Which of 12 crystals of three elements has a Debye temperature of 652 K, within 10 K? We answer this by calculating the Debye temperature of one candidate after another with PET-OMat-S in UPET.

The following table lists the volume per atom of the candidates, taken from earlier calculations.

| candidate | structure | volume per atom (Å³) |
|---|---|---|
| TaNbN2 | Pmm2 | 11.033 |
| Fe2Co3Cu3 | P-4m2 | 11.409 |
| Co2Ni4P3 | Amm2 | 10.878 |
| Mg3FeS8 | R-3 | 17.401 |
| Cd4SnSe5 | I4/mmm | 24.501 |
| MnFe3B2 | Fmm2 | 9.021 |
| Mn2CdSi | P4/mmm | 14.030 |
| Co3Ni3Cu2 | Pmm2 | 11.066 |
| Mn2Ni5Pt | P4/mmm | 11.933 |
| CdCoF4 | Cmmm | 14.021 |
| Ca4As2O | I4/mmm | 23.058 |
| HfNbAs4 | Cm | 19.354 |

For crystals of three elements, earlier results indicate that the Debye temperature is mostly lower where the volume per atom is larger. This trend guides the search.

CdCoF4 is calculated first and gives a Debye temperature of 327 K. Since the result falls short of the target, the next candidate has a smaller volume per atom. This is MnFe3B2 (9.021 Å³), which gives 646 K. It is the crystal that was looked for, and the search ends here.